### A target effective hole mass among crystals that contain tellurium

Calculations with PBE in VASP are made, candidate by candidate, to find which of 12 crystals that contain tellurium reaches an effective hole mass of 0.182 mₑ within 0.020 mₑ. For each candidate, the band gap has been obtained in earlier calculations. The values are as follows.

```
candidate,structure,band gap (eV)
Mg5TeSe2S2,R3m,1.3
Mg5Te4S,I4/mmm,0.7
Mg3Te2Se,P6_3mc,1.9
Sr2YInTe5,Cmc2_1,0.8
TlBiTeSe,C2/m,0.4
KLaTeS,R3m,1.8
Mg2BeCd2Te5,R3m,1.3
Ge5Te3SeS,I4mm,0.3
Zn3CdTe2SeS,Pmm2,0.7
In4TeSe2S,Cm,0.4
Mg3Cd5Te8,Cm,1.1
NaAsTeSe,P3m1,0.6
```

For crystals that contain tellurium, earlier results indicate that the effective hole mass is mostly larger where the band gap is larger. Candidates are chosen accordingly. A value of 0.491 mₑ is calculated for the first candidate, Mg5TeSe2S2. With the result too high, TlBiTeSe is calculated next, as its band gap of 0.4 eV is smaller. The value obtained is 0.182 mₑ. This is the crystal that was looked for. The search is concluded after two runs.